This search looks through 12 crystals that contain nitrogen for a maximum zone-centre phonon frequency without LO shift of 938.32 cm⁻¹, within 10.00 cm⁻¹. I ran PBE calculations in the unnamed code for one candidate after another.

For each candidate, the mean nearest-neighbour distance from earlier calculations is as follows.

```
candidate          mean nearest-neighbour distance (Å)
Sc2AlN3 (R3)                                      2.00
ZrTi2N3 (Immm)                                    2.14
SiGeSnN4 (P2_1/m)                                 1.82
TaN (NiAs type)                                   2.22
TaVN2 (Pmm2)                                      2.15
Ge3N4 (P6_3/m)                                    1.85
Si2GeN4 (Pm)                                      1.76
GeSn5N8 (I-4)                                     2.00
Si5GeN8 (I-4)                                     1.76
Zr3Sn3N8 (P-6)                                    2.06
Li3N (P6/mmm)                                     2.02
YSc2In2N5 (Immm)                                  2.29
```

Among crystals that contain nitrogen, earlier results indicate that a larger mean nearest-neighbour distance usually comes with a lower maximum zone-centre phonon frequency without LO shift. This tells me which candidate to try.

1. I started with Ge3N4 and obtained 867.12 cm⁻¹.
2. To bring the value up, I picked Si2GeN4, with a smaller mean nearest-neighbour distance (1.76 Å), and got 999.15 cm⁻¹.
3. From a straight line through the last two results, the target lies at a mean nearest-neighbour distance of about 1.80 Å. The run for SiGeSnN4, the nearest remaining candidate at 1.82 Å, gave 938.27 cm⁻¹.

This crystal is the one I was looking for.